## Biaxial strain in the (001) plane required for a target band gap in KLaSn2O6 (P4/mmm)

This record addresses the following question: at which biaxial strain in the (001) plane does the band gap of KLaSn2O6 (P4/mmm) reach 1.165 eV, within 0.020 eV? The answer is determined by calculations with PBEsol in Quantum ESPRESSO 7.5. Results exist for the settings 0, +0.8, +1.6 and +2.4 % only. Intermediate settings were not computed.

At 0 %, the initial calculation yields 1.405 eV. A value that is too high at the outermost setting leaves only one direction open. This was the outcome of the first run, and the search continued with +0.8 %, which gave 1.284 eV. A straight line through the last two runs reaches the target at about +1.59 %. The nearest available setting is +1.6 %, which gives 1.160 eV. This value lies within the tolerance of the target, and the search stops after three runs.